### Finding the pressure that gives LaC2 (I4/mmm) the wanted lattice parameter c

The aim of this search is the pressure that brings the lattice parameter c of LaC2 (I4/mmm) to 6.5503 Å within 0.0050 Å. All runs use SevenNet-0 in SevenNet. For this question I am limited to the settings 0, 2, 4, 6 and 8 GPa, and I cannot place runs between them.

At 6 GPa I get 6.5066 Å. The value so far was too low. Since pressure usually shortens the lattice parameters, I moved to 2 GPa, on the side this points to, and obtained 6.5529 Å. This result lies within the tolerance, and I ended the search at this point. An interpolation between the runs places the setting for exactly 6.5503 Å near 2.22 GPa.